We seek the biaxial strain in the (0001) plane at which the density of Ti7V (P-6m2) reaches 4.973 g/cm³ within 0.007 g/cm³, using calculations with PBEsol in GPAW 26.7.0. Runs exist for -1, 0, +1 and +2 % and for no other setting.

We start at +1 %, which gives 4.879 g/cm³.

As stretching a crystal usually lowers its density and the result so far is too low, the search moves to 0 %, giving 4.924 g/cm³.

A linear estimate from the last two runs puts the target at about -1.1 %. The nearest setting available is -1 %, which gives 4.974 g/cm³.

The target of 4.973 g/cm³ is thus met within tolerance, after three runs.

For reference, the complete sequence of runs is tabulated below.

```
strain (%)  density (g/cm³)
1                     4.879
0                     4.924
-1                    4.974
```